# What pressure brings In4SiO8 (C2/m) to the wanted lattice parameter b

We look for the pressure that brings the lattice parameter b of In4SiO8 (C2/m) to 3.1537 Å, allowing a deviation of 0.0030 Å. Each run uses r2SCAN in VASP 6.6.1. Runs are possible at 0, 1.5, 3 and 4.5 GPa and at no other setting.

We start at 0 GPa. The result is 3.1907 Å.
It is known that pressure usually shortens the lattice parameters. Since the value so far is too high, this points the search toward 1.5 GPa, and that setting gives 3.1704 Å.
A straight line through the last two runs reaches the target at about 2.7 GPa. The nearest available setting is 3 GPa, which gives 3.1527 Å.
This is within the tolerance of the target, so the search ends here.